### Picking one of the crystals that contain niobium by its degree of spin polarisation near the Fermi level

To find which of 9 crystals that contain niobium had a degree of spin polarisation near the Fermi level of 45 % (tolerance 2 %), I calculated the degree of spin polarisation near the Fermi level candidate by candidate using SIESTA with LDA. I used structures that had been relaxed beforehand with PBE. Here is the mean atomic mass for each candidate, which was known beforehand.

```json
[
  {"candidate": "NbVO4 (Cmmm)", "mean atomic mass (u)": 34.64},
  {"candidate": "NbRuO4 (Cmmm)", "mean atomic mass (u)": 43.00},
  {"candidate": "NbRuPb2O6 (P4/mmm)", "mean atomic mass (u)": 70.44},
  {"candidate": "NbVSe4 (Cmmm)", "mean atomic mass (u)": 76.62},
  {"candidate": "Nb2CrN3 (Immm)", "mean atomic mass (u)": 46.64},
  {"candidate": "Ti2Nb2Co5Ni (P4/mmm)", "mean atomic mass (u)": 63.49},
  {"candidate": "Nb3CrN4 (R-3m)", "mean atomic mass (u)": 48.34},
  {"candidate": "TiNb3Co4 (P4/mmm)", "mean atomic mass (u)": 70.29},
  {"candidate": "NbCrS2O2 (Cmmm)", "mean atomic mass (u)": 40.17}
]
```

Earlier results for crystals that contain niobium showed that those with a higher mean atomic mass mostly had a lower degree of spin polarisation near the Fermi level, so I used that to guide the choice.

The search began with NbVO4, for which I got 84 %.

Since the value was too high, I went for Ti2Nb2Co5Ni, with a higher mean atomic mass of 63.49 u. It came out at 3 %.

The last two points, on a straight line, pointed to a mean atomic mass of about 48.53 u. Among the remaining crystals, Nb3CrN4 with 48.34 u was closest. It gave 3 %.

The result was below the target, so the next candidate needed a lower mean atomic mass. I chose NbCrS2O2 (40.17 u), which gave 44 %.

That matched the target of 45 % within the tolerance, which made this crystal the answer.